Target: a mean nearest-neighbour distance of 2.0474 Å ± 0.0004 Å for ZrRu2MoN2 (P4mm). Parameter varied: pressure. Method: LDA, VASP 6.6.1. The protocol allows calculations at 0, 2, 4, 6 and 8 GPa and at no intermediate or further settings.

First setting: 6 GPa. Result: 2.0452 Å. At this stage the result is too low, and pressure usually brings the atoms closer together. Setting 2 GPa is therefore run next. It gives 2.0495 Å. A straight line through the last two runs reaches the target at about 4.0 GPa. The nearest available setting is 4 GPa, which gives 2.0473 Å. With this result inside the tolerance, the search is concluded.

For reference, the complete set of runs is given below in the order of execution.

| pressure (GPa) | mean nearest-neighbour distance (Å) |
|---|---|
| 6 | 2.0452 |
| 2 | 2.0495 |
| 4 | 2.0473 |